Thickness of a film with (11-20) faces at which GaHgSbTe (R3m) attains the wanted ionisation energy

The thickness of a film with (11-20) faces at which the ionisation energy of GaHgSbTe (R3m) reaches 5.024 eV within 0.007 eV is sought. It is determined by r2SCAN+D3(BJ) calculations with the unnamed code. Only 4.4, 6.6, 8.9 and 11.1 Å are supported as settings for new runs.

The calculation at 6.6 Å yields 5.042 eV. Since the result is too high and one run does not show the direction, 11.1 Å is tried next. The result is 4.944 eV. Between 6.6 Å and 11.1 Å the target is crossed. At 8.9 Å, which lies in between, 5.024 eV is obtained. With this, 5.024 eV is matched within the tolerance after three runs, and the search is closed.